This section describes how I searched for the biaxial strain in the (0001) plane at which the density of ZrHf2SiC2 (P3m1) equals 9.47 g/cm³ within 0.02 g/cm³, with calculations at the PET-OMat-S level in UPET. Only -3.6, -2.4, -1.2 and 0 % can be used as settings.

I started at 0 %, which gives 9.32 g/cm³. I found the value to be too low. As stretching a crystal usually lowers its density, the next setting to try was -1.2 %, and it gave 9.47 g/cm³. This is within the tolerance of the target, so I stopped the search here.